Which of 13 crystals of space group P3m1 that contain ruthenium has a longitudinal speed of sound of 6.00 km/s, to within 0.08 km/s? To answer this, the longitudinal speed of sound is calculated for one candidate at a time, with PBEsol in the unnamed code. Previous calculations provide the mean nearest-neighbour distance of each candidate, and the table below gathers them together.

```
candidate,mean nearest-neighbour distance (Å)
NiRhRu2,2.555
NiIrRu2,2.564
CuAgRu,2.614
Al3CoNiRu,2.474
AlNiRu,2.503
CuAg2Ru,2.646
AlCuIrRu,2.574
Al3NiCuRu,2.508
ZrHfRuN3,2.185
Ti3Al2RuN2,2.229
RuMoSiC,2.224
AgRhRu2,2.628
Cu2AgRu,2.569
```

Among crystals of space group P3m1 that contain ruthenium, a larger mean nearest-neighbour distance has mostly gone together with a lower longitudinal speed of sound in earlier results, and this is used to choose among the candidates.

1. The first candidate is AlCuIrRu, whose longitudinal speed of sound comes out as 5.58 km/s.
2. As the result lies below the target, the next choice is Al3NiCuRu, with a smaller mean nearest-neighbour distance of 2.508 Å. It gives 6.01 km/s.

This crystal meets the requirement, and the search is complete.